**Screening crystals of three elements for a target density**

The question is which of 11 crystals of three elements has a density of 5.35 g/cm³, to within 0.20 g/cm³. The density is calculated for one candidate at a time with PBE in VASP 6.6.1. For guidance, the known mean atomic mass of each candidate:

```
candidate              mean atomic mass (u)
CoPd2Si6 (I4/mmm)                        49
ZrTiO4 (I4_1/a)                          34
NbWMo2 (Cmm2)                           117
VW3Si8 (Immm)                            69
CoPtSi2 (P2_1/m)                         78
PrMgCd2 (Heusler)                        98
Mn3Al3Co2 (P-6m2)                        45
ZrCoSb (half-Heusler)                    91
ZrMoN2 (R-3m)                            54
Si6GeC7 (R3m)                            23
Ge3SnPb4 (R3m)                          146
```

For crystals of three elements, earlier data show a higher density mostly accompanying a higher mean atomic mass. That trend informs which candidate comes next. We begin with ZrCoSb. Its density is calculated as 7.97 g/cm³. Since that is too high, CoPd2Si6 is run next for its lower mean atomic mass (49 u). It gives 5.42 g/cm³. This crystal is the one sought, and the search ends.